Band gap as a selection criterion for crystals that contain gallium

A crystal is sought among 10 crystals that contain gallium whose band gap lies within 0.100 eV of 0.453 eV. The candidates are calculated in turn with revPBE, run in SIESTA.

The table below gives the mean nearest-neighbour distance of every candidate, taken from earlier calculations.

```
candidate   structure  mean nearest-neighbour distance (Å)
GaIn2SbAs2       Imm2                                2.631
Y3GaN4          P-43m                                2.163
Ga2InAsP2        Imm2                                2.484
GaInSe3           R3c                                2.625
ScTa2GaO8          Cm                                1.917
AlGa5P6            Cm                                2.405
GaIn2As2P        Imm2                                2.548
LaGa2          P6/mmm                                2.815
AlGaO3            R32                                1.928
GaAl3N4          P3m1                                1.922
```

For crystals that contain gallium, earlier results suggest that a larger mean nearest-neighbour distance usually comes with a smaller band gap, so the choice follows that trend.

The search begins with GaAl3N4, and the result is 3.208 eV. This is too high, so a crystal with a larger mean nearest-neighbour distance is taken next: GaIn2As2P, with 2.548 Å. It gives 0.000 eV. Joining the last two results by a straight line gives a mean nearest-neighbour distance of about 2.460 Å for the target. Among those left, Ga2InAsP2 is closest, at 2.484 Å, and it gives 0.419 eV. With a result this close to 0.453 eV, this crystal is the one looked for, and the search is complete.